A target minimum direct gap of 1.743 eV for SnSiO4 (Cmmm), within 0.005 eV, is approached by varying the strain along [001] under uniaxial stress, with each run computed using PBEsol in Elk 10.4.9. Prior to these calculations, all structures were relaxed with PBE. Calculations were restricted to -1, -0.5, 0, +0.5 and +1 %.

The search is started at +1 %, where 1.674 eV is obtained. The value from the first run at an extreme setting was found to be too low, which left settings on one side only. +0.5 % was taken next and gave 1.697 eV.

A linear estimate from the last two runs places the target near -0.50 %, so the closest available setting, -0.5 %, is used next and yields 1.743 eV. The target of 1.743 eV is thus met within the tolerance, and no further runs were required.